Finding the biaxial strain in the (110) plane that gives ZnCdTe2 (P-4m2) the mean nearest-neighbour distance we want

You wanted to know at which biaxial strain in the (110) plane ZnCdTe2 (P-4m2) has a mean nearest-neighbour distance of 2.6989 Å, to within 0.0010 Å. I ran PBE+D3(BJ) in VASP at several settings to find out. The setup allows runs at -2.4, -1.2, 0, +1.2 and +2.4 %, but not at any other setting.

Starting at 0 %, the calculation gave 2.6945 Å.
With the current value too low, and given that stretching a crystal usually moves its atoms apart, the sensible next step was +2.4 %. It produced 2.7094 Å.
Drawing a straight line through the last two results puts the target near +0.7 %, so I went to the closest setting, +1.2 %, and got 2.7019 Å.
Neither of the adjacent settings 0 % and +1.2 % gets within the tolerance, although 2.6989 Å lies between what they give. The best of them is +1.2 %, with 2.7019 Å. By linear interpolation the target would be reached at about +0.7 %, which is not one of the available settings.